To find which of 12 crystals of three elements reaches a transverse speed of sound of 2.0 km/s within 0.1 km/s, calculations with PBE+D3(BJ) in SIESTA 5.4.2 are made candidate by candidate. The volume per atom of each candidate is known from earlier calculations and is listed below.

```
candidate         volume per atom (Å³)
Na6BiSb (P-6m2)                  28.82
ZnSiN2 (R-3m)                     8.62
MgCdO2 (P4/mmm)                  11.81
MgSiN2 (P3m1)                    10.95
Cs2CdF4 (I4/mmm)                 21.39
Cd4S3O (P-43m)                   22.82
Ga4AsP3 (P-43m)                  21.20
ZnCdSe2 (P3m1)                   25.97
Li2CuBr3 (P-3m1)                 19.47
HgCdTe2 (P-4m2)                  34.17
CdZnS2 (P3m1)                    22.46
Al4SbAs3 (P-43m)                 24.64
```

Since earlier results for crystals of three elements show a larger volume per atom mostly going with a lower transverse speed of sound, the candidates are chosen accordingly.

1. To begin with, MgSiN2 is calculated and yields 5.3 km/s.
2. That is too high, so a crystal with a larger volume per atom comes next: Na6BiSb, whose volume per atom is 28.82 Å³. It gives 2.0 km/s.

The crystal thus meets the target within the tolerance, and the search ended.